Task: find the biaxial strain in the (010) plane at which Co8PdRu (P2/m) has a volume per atom of 10.941 Å³, within 0.020 Å³. The runs use PBEsol in the unnamed code. Runs are possible only at -3, -2, -1 and 0 %.

The calculation at 0 % comes first. It gives 11.225 Å³. The value so far is too high. We know that stretching a crystal usually gives it more volume. So the next setting is -1 %. It gives 11.080 Å³. A straight line through the last two runs reaches the target at about -2.0 %. The nearest available setting is -2 %. It gives 10.941 Å³. The value lies within the tolerance, so we stop.